The search concerns WMoSe4 (P-6m2) and asks which biaxial strain in the (0001) plane brings its band gap to 0.62 eV, within 0.03 eV. The answer is obtained from GFN1-xTB calculations in tblite 0.8.0. Calculations are available only at -1.5, 0, +1.5 and +3 %.

Starting at +1.5 %, the calculation gives 0.85 eV. The value is higher than the target. To establish which way to proceed, a second calculation is performed at 0 %, which yields 1.10 eV.

A straight line through the last two runs reaches the target at about +2.9 %. The nearest available setting lies at +3 %, where the result is 0.63 eV. The value is thus close enough to the target of 0.62 eV, and the search concludes.